TaVSi2As2 (P4mm) and the biaxial strain in the (110) plane needed for a target volume per atom

This search asks which biaxial strain in the (110) plane gives TaVSi2As2 (P4mm) a volume per atom of 15.35 Å³, to within 0.06 Å³. Each step is an r2SCAN calculation in the unnamed plane-wave code. We can compute the crystal only at 0, +1.2, +2.4 and +3.6 %.

We start at +1.2 % and obtain 15.48 Å³. The value so far is too high. Since stretching a crystal usually gives it more volume, the next run moves to 0 %, which gives 15.18 Å³. Between 0 % and +1.2 %, which are adjacent settings, the result passes through 15.35 Å³ somewhere, but neither setting lands close enough. +1.2 % gets nearest, at 15.48 Å³. A straight-line estimate places the crossing at about +0.7 %.